We have been working through 13 films that contain phosphorus to find one with an ionisation energy of 5.426 eV, within 0.050 eV, by calculating the ionisation energy of each candidate in turn with PBEsol in VASP. Previous calculations provide the band gap for all candidates, which are summarised in the table that follows.

```
candidate          crystal structure                     film  band gap (eV)
Al3In2AsP4(11-20)                R3m                    4.0 Å            2.0
AlGaPN(11-20)                      –    8 Å, N at the surface            0.2
In3SbAsP(010)                   Imm2                    8.7 Å            0.6
GaIn3P4(010)                      Cm                    8.1 Å            1.6
Sr2ZnAsP(100)                 Cmc2_1                    8.4 Å            0.6
Al2GaAsP2(11-20)                P3m1                    5.9 Å            0.3
AlGaAsP(11-20)                     –    8 Å, P at the surface            1.1
AlIn4Sb2P3(010)                  R3m                    4.3 Å            1.6
Al2GaP3(100)                   I-4m2                    3.9 Å            2.1
Al3Ga2As3P2(100)                Imm2                    7.9 Å            1.0
Be5Sn5As4P6(110)                   –  10 Å, As at the surface            0.2
AlIn4As3P2(100)                   C2                    9.4 Å            0.9
Al2AsP(100)                   Pmn2_1                    7.9 Å            1.7
```

The selection was guided by the trend seen earlier for films that contain phosphorus, in which a larger band gap mostly comes with a higher ionisation energy.

1. A first calculation, for In3SbAsP(010), yielded an ionisation energy of 4.702 eV.
2. This is too low, so we turned next to a crystal with a larger band gap, namely Al3Ga2As3P2(100), whose band gap is 1.0 eV. It gave 5.297 eV.
3. Drawing a straight line through the two most recent results points to a band gap of roughly 1.1 eV. Among the candidates left, AlGaAsP(11-20) lies closest, at 1.1 eV, and its calculation returned 5.401 eV.

This is the crystal that was sought, so the search ended here after three runs.